## What pressure gives H4C8N (P-1) the volume per atom we are after

We set out to find which pressure gives H4C8N (P-1) a volume per atom of 8.82 Å³, within 0.07 Å³, by calculating with r2SCAN+D4 in the unnamed code. The choice is limited, as the calculations can be carried out only at 0, 1, 2 and 3 GPa.

We begin at 0 GPa, which yields 10.21 Å³. Because pressure lowers the volume per atom, a value that is too high points towards 1 GPa. Running that setting yields 9.52 Å³. If the last two results are joined by a straight line, the target lies at about 2.0 GPa. The nearest setting available, 2 GPa, gives 9.11 Å³. On a straight line through the last two points, the target falls at about 2.7 GPa. The closest setting we can use is 3 GPa, and it yields 8.80 Å³. The result is within the tolerance, so the search finishes after four runs.

The full sequence of calculations, as described above, is set out in the table below.

```
pressure (GPa),volume per atom (Å³)
0,10.21
1,9.52
2,9.11
3,8.80
```